The mean nearest-neighbour distance of InCuSe2 (P-4m2) should come to 2.4661 Å, within 0.0010 Å. The pressure that achieves this is sought with PET-MAD-S 1.6 in UPET 0.3.1. Runs are possible only at 0, 0.5, 1, 1.5 and 2 GPa.

The first run, at 0 GPa, gives 2.4727 Å.

Because pressure usually brings the atoms closer together, a value that is too high calls for a move toward 0.5 GPa. There the result is 2.4655 Å.

Close enough to 2.4661 Å. The search stops after two runs.

Interpolation between the runs puts exactly 2.4661 Å at roughly 0.458 GPa.